For CoSb2Te4 (single layer), the task is to tune the biaxial strain in its plane until the mean nearest-neighbour distance is 2.8238 Å, within 0.0020 Å. Each setting is calculated with MACE-MPA-0 in MACE 0.3.16. The calculations can be done at -1.5, -0.75, 0, +0.75 and +1.5 % and at no other settings.

At 0 %, the starting point, the result is 2.8399 Å. Our current value was too high. Physics helps here: stretching a crystal usually moves its atoms apart. That fixes the side of the next setting, -0.75 %, and the run there gave 2.8320 Å. The last two runs define a straight line that crosses the target at about -1.53 %. At -1.5 %, the closest setting we can use, the result is 2.8244 Å. That meets the target of 2.8238 Å within the tolerance, which ends the search after three runs.